Here the strain along [11-20] under uniaxial stress serves as the setting to be tuned. The goal is a density of 6.09 g/cm³ for Ti3V2CN4 (R-3m), within 0.01 g/cm³, as calculated with GFN1-xTB in tblite. The calculations are available only at the following settings: -2.4, -1.2, 0, +1.2 and +2.4 %.

The initial setting is 0 %. It gives 6.15 g/cm³.

The value obtained so far was too high. It is known that stretching a crystal usually lowers its density. The next run therefore used +2.4 %, on the side this points to. It gave 6.09 g/cm³. With this result, the target of 6.09 g/cm³ is met within the tolerance. The search is complete.